At which share of Pt replaced by Ag does Pt (fcc) have a bulk modulus of 180.37 GPa, within 8.00 GPa? This is determined with PET-OMAD-S calculations in UPET 0.3.1. Permitted settings for the runs are 0, 25, 50, 75 and 100 %. Intermediate values are not available.

At 25 %, the result is 219.22 GPa. This is too high, and one run does not show which direction lowers it. A second run at 75 % gives 144.56 GPa. A straight line through the last two runs reaches the target near 51 %. The nearest available setting, 50 %, gives 181.17 GPa. That meets the target within the tolerance. The search stops here after three runs.